The search looks for the pressure that brings the density of GaIn2Sb2As (P3m1) to 5.132 g/cm³ within 0.030 g/cm³, using RPBE calculations in the unnamed code. The available settings are 0, 1.5, 3, 4.5 and 6 GPa. Runs at other settings are not possible.

Starting at 4.5 GPa, the result is 5.664 g/cm³. The value is too high, and pressure raises the density. The next setting is therefore 3 GPa, with a result of 5.511 g/cm³. Drawing a straight line through the last two runs puts the target at about -0.7 GPa. The run at 0 GPa, nearest to it, gives 5.152 g/cm³. That is close enough to 5.132 g/cm³, and no further runs are made.

For reference, the runs described above are listed below in the order they were carried out.

| pressure (GPa) | density (g/cm³) |
|---|---|
| 4.5 | 5.664 |
| 3 | 5.511 |
| 0 | 5.152 |